We search 13 crystals of space group P6_3/mmc for one with a longitudinal speed of sound of 8.7 km/s, within 0.2 km/s. One candidate at a time is calculated with PET-OMAD-S in UPET. From earlier calculations, the mean nearest-neighbour distance of every candidate is already known:

```
candidate  mean nearest-neighbour distance (Å)
BaLiBi                                  3.1310
AlCuO2                                  1.8667
LiLaSi                                  2.8202
Ti3SiC2                                 2.1900
V4InC3                                  2.1300
Ag3As                                   2.6346
Li3Bi                                   2.7423
K3Bi                                    3.5661
LiAlC                                   2.1823
C                                       1.5352
Li2CuSb                                 2.6332
Sn                                      2.8250
LiO                                     1.7836
```

Among crystals of space group P6_3/mmc, a larger mean nearest-neighbour distance mostly goes with a lower longitudinal speed of sound, as earlier results show. We use this to choose among the candidates.

We start with C, which gives 17.5 km/s. The value exceeds the target, so a crystal with a larger mean nearest-neighbour distance comes next. For Sn, with 2.8250 Å, the result is 3.3 km/s. Linear estimate: a mean nearest-neighbour distance of about 2.3345 Å. Nearest candidate left: Ti3SiC2, with 2.1900 Å. Result: 8.8 km/s. No further crystals need to be checked, because this result is within the tolerance. This crystal is the one that was looked for.